The lattice parameter c of GaInP2 (R3m) and the pressure needed to hit the target

To see where the lattice parameter c of GaInP2 (R3m) comes to 19.9539 Å within 0.0080 Å, I varied the pressure and calculated each case with MACE-MPA-0 in MACE. I can't choose the setting freely. The runs can be done at 0, 0.5, 1 and 1.5 GPa and at no other values.

My first run, at 0 GPa, gave 20.0114 Å. The last result was too high, and since pressure usually shortens the lattice parameters, 0.5 GPa was the sensible next setting. That run gave 19.9691 Å. The last step went the right way but not far enough, so I went on to 1.5 GPa. It gave 19.8883 Å. With 0.5 GPa and 1.5 GPa on either side of the target, the next run was at 1 GPa. It gave 19.9281 Å. I ended without a setting that works. 0.5 GPa and 1 GPa are adjacent settings whose results bracket 19.9539 Å, yet both miss the tolerance. 0.5 GPa comes closest at 19.9691 Å, and interpolating linearly puts the target near 0.69 GPa.